This search covers 12 crystals of space group P2_1/c that contain fluorine. The goal is a band gap of 5.67 eV within 0.30 eV, and candidates are calculated one after another using PBEsol in VASP.

The table below lists the volume per atom of each candidate, taken from earlier calculations.

```
candidate  volume per atom (Å³)
ZrNF                       12.5
Na3YF6                     14.2
RbCOF3                     15.6
CoNiF4                     11.1
Na3InF6                    13.6
CuF2                       11.2
Na3ScF6                    13.1
Na2PdF4                    13.8
ScOF                       11.4
VOF                        10.0
Na3LuF6                    14.0
RbSeCF3                    21.4
```

Among crystals of space group P2_1/c that contain fluorine, a larger volume per atom has mostly gone with a larger band gap in earlier results, and this guides which candidate to try next. First up is RbCOF3, with a calculated band gap of 6.41 eV. Too high. We move to a crystal with a smaller volume per atom, namely Na3YF6 (14.2 Å³), which gives 6.59 eV. Na3YF6 went the wrong way, contrary to the rule of thumb. Clearly the volume per atom does not decide everything here, and we carry on. Since the value is too high, the next choice is Na3InF6, whose volume per atom of 13.6 Å³ is smaller. It yields 5.21 eV. To bring the value up toward the target, we try a larger volume per atom. Na3LuF6, at 14.0 Å³, gives 5.50 eV. This crystal meets the target of 5.67 eV within the tolerance, so it is the one we were looking for, found after four runs.